Which of 9 crystals that contain tantalum has a band gap of 1.61 eV, within 0.10 eV? The band gap is calculated with PBE in CP2K, one candidate at a time. The calculations start from structures already relaxed with PBEsol.

The table gives the mean atomic mass, already known, for every candidate.

| candidate | structure | mean atomic mass (u) |
|---|---|---|
| Ta2CrWN4 | Pmm2 | 81.72 |
| TaNb2PO10 | P-4 | 39.84 |
| Sc2TaNbO8 | P2 | 40.98 |
| TaGaC2 | P6_3mc | 68.67 |
| Ta2Co | antifluorite | 140.28 |
| K3Ta2NbS9 | P4/mmm | 57.38 |
| TaNb3O10 | Cm | 44.26 |
| KTaO3 | R-3 | 53.61 |
| TaCu3Se4 | P-43m | 85.93 |

Earlier results for crystals that contain tantalum link mean atomic mass and band gap: where the mean atomic mass is higher, the band gap is mostly smaller. This rule guides the search. The search starts with TaNb2PO10, which gives 2.77 eV. Too high, so the search moves to a higher mean atomic mass. K3Ta2NbS9, at 57.38 u, gives 0.00 eV. By a straight line through the last two results, the target lies at a mean atomic mass of roughly 47.19 u. Next is TaNb3O10 (44.26 u), with a result of 1.59 eV. Its result matches the target of 1.61 eV within the tolerance, and the search stops after three runs.